### Locating the pressure at which NiCu (P3m1) attains a given volume per atom

Calculations with PBEsol in VASP 6.6.1 are used to locate the pressure at which the volume per atom of NiCu (P3m1) reaches 10.60 Å³ to within 0.02 Å³. Runs are limited to 0, 2, 4 and 8 GPa, and no intermediate settings are available.

The first run, at 0 GPa, gives 10.83 Å³.

Physically, pressure lowers the volume per atom. As the value so far is too high, the next run was made with 4 GPa, which yields 10.61 Å³. The target value is thus reached within the tolerance, and the search ends at this point.